Calculations with PBEsol in VASP 6.6.1 locate the biaxial strain in the (0001) plane that brings the maximum atomic spin moment of TiTa8AlC6 (P-6m2) to 0.266 μB, within 0.010 μB. The runs are restricted to -1.2, 0, +1.2 and +2.4 %.

The search starts at +2.4 %, with 0.001 μB. A value below the target at the outermost setting leaves settings on one side only. The next, 0 %, yields 0.241 μB. Going further in the same direction, the run at -1.2 % gives 0.266 μB. As this lies within the tolerance, no further runs are needed. The search took three runs.

The following table lists all runs in chronological order.

<table>
<tr><th>strain (%)</th><th>max. spin moment of an atom (μB)</th></tr>
<tr><td>2.4</td><td>0.001</td></tr>
<tr><td>0</td><td>0.241</td></tr>
<tr><td>-1.2</td><td>0.266</td></tr>
</table>